Question: which of 8 sheets that contain oxygen reaches an ionisation energy of 8.679 eV, within 0.100 eV? Candidates are taken one by one and calculated with rev-vdW-DF2 in Quantum ESPRESSO.

The table below collects the mean nearest-neighbour distance for every candidate, as found in earlier calculations.

```
candidate          form  mean nearest-neighbour distance (Å)
Tl2O       single layer                                 2.55
MoBr2O2    single layer                                 2.04
NiO2           2 layers                                 1.88
WCl2O2     single layer                                 1.99
WO2F2      single layer                                 1.82
MoO3       single layer                                 1.77
TiGeO3     single layer                                 1.92
AgPb4ClO4  single layer                                 2.31
```

Earlier results for sheets that contain oxygen show that those with a larger mean nearest-neighbour distance mostly have a lower ionisation energy. This guides the choice of the next candidate. The first candidate is MoBr2O2, with an ionisation energy of 7.021 eV. Below the target. Next is MoO3, with a mean nearest-neighbour distance of 1.77 Å, which is smaller. The calculation gives 8.665 eV. The result is within the tolerance. This is the crystal we were searching for.